For CdS (wurtzite), what biaxial strain in the (0001) plane gives a density of 4.865 g/cm³ within 0.008 g/cm³? Calculations with PET-MAD-S 1.6+D3(BJ), done in UPET, will tell us. Keep in mind that the search is limited to the settings -1.2, 0, +1.2 and +2.4 %, because runs can only be carried out at these.

The first run, at 0 %, gives 4.804 g/cm³. The result so far is too low. Since stretching a crystal usually lowers its density, the next setting should lie on the side that corrects this, so we ran -1.2 %, which gave 4.860 g/cm³. That is close enough to the target of 4.865 g/cm³, and no further runs were needed. In total the search took two runs.